### A wanted volume per atom and where to find it among crystals that contain osmium

Among 17 crystals that contain osmium, we look for one whose volume per atom equals 13.022 Å³ to within 0.300 Å³. The volume per atom is calculated with MACE-MPA-0 in MACE 0.3.16, one candidate after another.

We already know the mean atomic mass of all the candidates, and it is given in the following table.

```
candidate          mean atomic mass (u)
CoNiOsSi6 (Imm2)                   52.9
OsS2 (Pa-3)                        84.8
SrCdOsO4 (I4mm)                    64.9
Fe5Pt2Os (Cmmm)                   107.5
Na2OsO4 (P-62m)                    42.9
V6OsGe (Pm-3)                      71.1
Zr2Co3Os (R-3m)                    91.6
TaAlOs2 (Heusler)                 147.1
OsSi (P2_13)                      109.2
YOs2 (P6_3/mmc)                   156.5
Pt4Os (R-3m)                      194.1
Os3Ge (P6_3/mmc)                  160.8
HoOs2Sn2 (I4/mmm)                 156.6
SrMgOsO4 (I4mm)                    52.3
Li2FeOsN6 (R-3)                    34.4
BaSrOsO4 (I4mm)                    68.5
OsTeSe (Pmn2_1)                   132.3
```

Among crystals that contain osmium, a higher mean atomic mass has mostly gone together with a larger volume per atom in earlier results. We use this trend to decide which candidate to try next. Our first choice is Na2OsO4, for which we obtain 12.535 Å³. Since the value is too low, the search turns to a higher mean atomic mass, choosing SrMgOsO4 (52.3 u). It gives 12.933 Å³. That falls within the tolerance, so the search ends here with this crystal after two runs.